We look among 10 films with (11-20) faces for one whose ionisation energy is 5.714 eV, to within 0.050 eV. Each candidate is calculated separately with HSE06@PBE in GPAW. All structures were first relaxed with r2SCAN. The calculations here then started from them. Known band gaps of the candidates, from earlier calculations:

| candidate | crystal structure | film | band gap (eV) |
|---|---|---|---|
| InP(11-20) | wurtzite | 10.4 Å | 1.92 |
| ZnHgS2(11-20) | R3m | 7.9 Å | 2.34 |
| AlSb(11-20) | wurtzite | 10.9 Å | 1.69 |
| PbS(11-20) | P6_3mc | 8.2 Å | 1.66 |
| GaAlP2(11-20) | P3m1 | 3.8 Å | 2.89 |
| MgZn2Te3(11-20) | P3m1 | 8.7 Å | 2.80 |
| NaTaN2(11-20) | R-3m | 9.3 Å | 2.62 |
| Cs3BrCl2(11-20) | P-3m1 | 9.9 Å | 5.00 |
| AlGaInAs3(11-20) | P3m1 | 6.2 Å | 1.03 |
| AlAs(11-20) | wurtzite | 14.0 Å | 2.12 |

For films with (11-20) faces, earlier results point one way: a larger band gap mostly comes with a higher ionisation energy. The choice of candidate follows this. We start with PbS(11-20), which gives 4.996 eV. Too low. So next a crystal with a larger band gap: GaAlP2(11-20), whose band gap is 2.89 eV. It gives 6.357 eV. A linear estimate puts the required band gap at about 2.31 eV. Among the remaining crystals ZnHgS2(11-20), at 2.34 eV, is nearest. Its result is 6.574 eV. The rule of thumb fails for ZnHgS2(11-20): its result moves away from the target. The band gap is not the whole story, and we keep going. Since that is too high, we pick a crystal with a smaller band gap, namely AlSb(11-20) at 1.69 eV. It gives 5.291 eV. Join the last two results with a straight line and the target falls at a band gap near 1.90 eV. We take InP(11-20), with 1.92 eV, and get 5.694 eV. This is the crystal that was sought, with a value matching 5.714 eV.